Which of these 12 crystals that contain indium has a bulk modulus of 125 GPa, to within 5 GPa? To find out, we calculate the bulk modulus for one candidate at a time, using CHGNet 0.3.0 in the chgnet package. Before we begin, it helps to look at the volume per atom of each candidate. The values come from earlier calculations and are shown below.

```
candidate,structure,volume per atom (Å³)
AlIn3P4,P-43m,24.5
MnIn2F4,I4/mmm,17.7
GaIn3N4,R3m,15.0
GaInAs2,P3m1,26.6
InAlN2,Pmn2_1,13.1
GdIn3,Cu3Au type,25.5
InNi2PO6,R3,10.0
In2MoO6,P4_2/mnm,12.8
Mn2InBiO6,R3,12.6
VIn2PO8,Amm2,13.4
NbVIn2O8,P2,12.1
LiInTe2,I-42d,33.8
```

Earlier calculations on crystals that contain indium show a trend that guides our choice: crystals of this kind with a larger volume per atom mostly have a lower bulk modulus. First we take Mn2InBiO6, for which the bulk modulus is 96 GPa. Too low, so next comes InNi2PO6 with a smaller volume per atom of 10.0 Å³, giving 177 GPa. A linear estimate from the last two results suggests a volume per atom of about 11.7 Å³. Among the crystals still left, NbVIn2O8 is nearest, at 12.1 Å³. Its result is 123 GPa. Because this result is within the tolerance, this crystal is the one we were looking for.